This section identifies a crystal among 11 crystals that contain sulfur whose Young's modulus equals 121 GPa within 4 GPa. Each candidate is calculated in turn with MACE-MPA-0 in MACE 0.3.16.

Earlier calculations provide the volume per atom of each candidate, listed in the following table.

\begin{tabular}{lr}
\hline
candidate & volume per atom (Å³) \\
\hline
MgZnCd2S4 (Amm2) & 25.2 \\
Zn3Hg2Se4S (R3m) & 25.7 \\
Lu2Y2S5O (C2) & 22.5 \\
ZrTiS2O2 (Cmmm) & 16.0 \\
Mg2Zn2TeSe2S (Fmm2) & 26.0 \\
GaAuS2 (P3m1) & 22.5 \\
CdZnS2 (I-42d) & 23.0 \\
Mg2ZnCdSeS3 (Amm2) & 24.1 \\
MgNb2S4 (Pnnm) & 18.0 \\
MgZn4S3O2 (Imm2) & 16.9 \\
KNaPt4Se3S3 (Cm) & 24.0 \\
\hline
\end{tabular}

The choice of candidates follows a trend seen in earlier results for crystals that contain sulfur. In these, a larger volume per atom usually comes with a lower Young's modulus.

The first candidate is Lu2Y2S5O, whose Young's modulus comes out at 72 GPa. The result lies below the target, which points to MgZn4S3O2 with its smaller volume per atom of 16.9 Å³. It yields 86 GPa. To bring the value up, we move to ZrTiS2O2, which has a smaller volume per atom (16.0 Å³). Its result is 122 GPa. The crystal thus meets the target of 121 GPa, and no further candidate is needed.